Finding the strain along [100] under uniaxial stress that gives YAlGa2N4 (Pm) a target band gap

To find the strain along [100] under uniaxial stress that brings the band gap of YAlGa2N4 (Pm) to 1.36 eV (within 0.01 eV), I ran a series of PBEsol calculations in VASP 6.6.1. Keep in mind that I can only compute at -1.6, -0.8, 0, +0.8 and +1.6 %.

First I tried 0 %. That gives 1.29 eV. The value is below the target, and with a single point I can't tell the direction, so I tried −1.6 % next, which gives 1.22 eV. The straight line through the last two results hits the target around +1.60 %. The closest setting is +1.6 %, and that gives 1.36 eV. So +1.6 % does it, with 1.36 eV, close enough to 1.36 eV. It took three runs.